The aim was to find which of 11 crystals that contain molybdenum had a formation energy of -0.979 eV/atom, within 0.020 eV/atom. The formation energy was calculated with PET-OMat-S+D3(BJ) in UPET, one candidate at a time.

Before the search, the mean nearest-neighbour distance of each candidate was known from earlier calculations. The values were these.

| candidate | mean nearest-neighbour distance (Å) |
|---|---|
| W3MoTeSe4S3 (Pm) | 2.474 |
| WMoS4 (Cm) | 2.401 |
| MoSeS (P-6m2) | 2.462 |
| Mo4Te3Se5 (P3m1) | 2.578 |
| WMoS4 (P-6m2) | 2.402 |
| W2Mo2SeS7 (Cm) | 2.412 |
| Mo4Te4Se3S (P3m1) | 2.589 |
| MoSe2 (R3m) | 2.526 |
| VReMo2S8 (Imm2) | 2.371 |
| MoSeS (R3m) | 2.442 |
| WMoSe3S (Pmn2_1) | 2.468 |

Earlier results for crystals that contain molybdenum had shown that those with a larger mean nearest-neighbour distance mostly had a higher formation energy. This guided the choice of candidates.

First, MoSe2 was calculated, giving -0.683 eV/atom.

This was too high, so a crystal with a smaller mean nearest-neighbour distance came next: W2Mo2SeS7, with 2.412 Å. It gave -0.932 eV/atom.

A straight line through the last two results put the target at a mean nearest-neighbour distance of about 2.390 Å. Of the remaining candidates, WMoS4 (Cm) (2.401 Å) came nearest and gave -0.981 eV/atom.

This crystal met the tolerance, and the search stopped after three runs.